Calculations with PET-OMat-S in UPET are used to find which of 11 crystals of space group P4mm that contain nickel has a volume per atom of 11.1 Å³, within 0.2 Å³. They are made for one candidate at a time.

The following table lists the known mean atomic mass of every candidate.

```
candidate      mean atomic mass (u)
FeNiPtMo                      101.4
Al3CoNiIr                      65.1
CrFe2Ni                        55.6
In4Ni3Sn                       94.3
AlNiCuW                        83.3
Mn3Cd2Ni3C2                    59.0
Co3Ni3Pt2                      92.9
MnFeCo3Ni3                     58.0
NiPtGe2                        99.8
Co2NiPtSi2Ge2                  71.6
ZnAl3FeNi3                     47.3
```

Earlier results for crystals of space group P4mm that contain nickel show that those with a higher mean atomic mass mostly have a larger volume per atom. This guides the choice of the next candidate.

We begin with Al3CoNiIr and obtain 12.5 Å³. To bring the value down, we move to a lower mean atomic mass and take CrFe2Ni, at 55.6 u. The calculation gives 11.2 Å³. With this, the crystal that matches the target of 11.1 Å³ has been found.